## Screening crystals that contain strontium for a target band gap

We have 13 crystals that contain strontium and want the one with a band gap of 0.958 eV, allowing 0.090 eV. The band gap is calculated with WC in Elk for one candidate at a time. For the geometry, we used structures that had already been relaxed with PBEsol. We already know the mean atomic mass of all candidates. They are listed below.

```
candidate         structure  mean atomic mass (u)
Sr3SbN                Pm-3m                 79.73
Sr2Si          antifluorite                 67.78
Sr2SeS               P4/mmm                 71.57
KSr2AsCl2             P-6m2                 60.03
BaSrTi2O6              Imm2                 41.67
SrCa                 P4/mmm                 63.85
NaSrHg2             Heusler                127.95
BaSrBi6              P4/mmm                184.85
SrZrO3     cubic perovskite                 45.37
KSr2AsBr2             P-6m2                 74.84
SrTlHg2             Heusler                173.30
KSr2AsI2              P-6m2                 90.51
SrPtSb                P-6m2                134.82
```

Among crystals that contain strontium, earlier results show the band gap mostly falling as the mean atomic mass rises: a higher mean atomic mass usually means a smaller band gap. This guides the search.

Our first run is for SrPtSb, which gives 0.000 eV. We need a higher result, which points to a lower mean atomic mass. KSr2AsI2, with 90.51 u, gives 0.983 eV. That meets the target of 0.958 eV within the tolerance, so this is the crystal we wanted.